The aim is to find the share of Ga replaced by Al at which Ga5InAs6 (P3m1) has a band gap of 0.60 eV, to within 0.06 eV. Calculations were carried out with PBEsol in SIESTA. Calculations are available only at 0, 20, 60, 80 and 100 %.

A first calculation at 100 % gives a value of 1.14 eV. The value from the first run, taken at an end of the range, was too high. Since the search cannot go further in that direction, it proceeds to 60 %, where the value is 0.42 eV.

The results at 60 % and 100 % lie on either side of the target. A calculation at the intermediate setting 80 % yields 0.64 eV. This agrees with the target of 0.60 eV within the tolerance, and the search ends after three runs.